Here the thickness of a film with (001) faces is varied until the band gap of TiO2 (Pnma) lies within 0.01 eV of 2.64 eV. Every run uses PBEsol and the program GPAW 26.7.0. Runs are available at 4.5, 9, 13.5 and 18 Å only, so the answer must be sought among these settings.

A first calculation at 4.5 Å yields 2.23 eV.

With the first run made at a limit of the range and its value too low, settings on only one side are left for consideration. 9 Å is selected next. The result is 2.64 eV.

This meets the target of 2.64 eV within the tolerance, and the search ends after two runs.